## Finding the biaxial strain in the (001) plane that gives BaAl4 (I4/mmm) a target mean nearest-neighbour distance

Which biaxial strain in the (001) plane brings the mean nearest-neighbour distance of BaAl4 (I4/mmm) to 2.904 Å, within 0.001 Å? SevenNet-l3i5 calculations in SevenNet 0.13.0 give the answer. Runs are possible only at 0, +1.5, +3 and +4.5 %.

At 0 %, the first run gives 2.874 Å. Stretching a crystal usually moves its atoms apart. With the current value too low, the next setting is +1.5 %, which yields 2.883 Å. A straight line through the two latest runs hits the target at about +5.0 %. At +4.5 %, the nearest available setting, the result is 2.903 Å. With this result inside the tolerance, the search is complete.

All runs described above, in the order they were made:

```json
[
  {"strain (%)": 0, "mean nearest-neighbour distance (Å)": 2.874},
  {"strain (%)": 1.5, "mean nearest-neighbour distance (Å)": 2.883},
  {"strain (%)": 4.5, "mean nearest-neighbour distance (Å)": 2.903}
]
```